# Choosing the strain along [110] under uniaxial stress at which SiO2 (rutile) attains a required volume per atom

For SiO2 (rutile), which strain along [110] under uniaxial stress gives a volume per atom of 7.611 Å³, within 0.010 Å³? We answer this with calculations in SIESTA 5.4.2, using LDA. A run may be requested at -1.2, 0, +1.2 and +2.4 %, but not at any other setting.

A first calculation at 0 % yields 7.684 Å³.

So far the result is too high. Given that stretching a crystal usually gives it more volume, the setting on the side indicated is −1.2 %, and it yields 7.611 Å³.

The result falls within the tolerance, so no further runs are needed. In all, two runs were made.